This report tracks a search for the biaxial strain in the (0001) plane that brings the band gap of SnPb2I6 (P-3m1) to 1.75 eV within 0.01 eV, using rVV10 in the unnamed code. Calculations can be run at -1.5, 0, +1.5 and +3 % and at no other settings.

The first result, at 0 %, is 1.78 eV.

Too high. One point gives no direction, so the second run is at −1.5 %, giving 1.81 eV.

By a straight line through the last two points, the target lies near +1.5 %. At +1.5 %, the closest available, the result is 1.76 eV.

This is close enough to the target, and the search ends after three runs.